For Y2O3 (P2_1/m), I searched for the biaxial strain in the (010) plane that gives a volume per atom of 13.580 Å³, within 0.020 Å³. The runs used PBEsol in Quantum ESPRESSO 7.5. At the moment the only settings I can compute are -0.75, 0, +0.75 and +1.5 %.

Starting at 0 %, I got 13.441 Å³. Right now the value is too low. Since stretching a crystal usually gives it more volume, I moved to +1.5 %. The value there is 13.739 Å³. From the last two runs, a linear estimate gives about +0.70 %. The closest available choice is +0.75 %. The result there is 13.588 Å³. That is close enough to the target of 13.580 Å³, and I stopped there.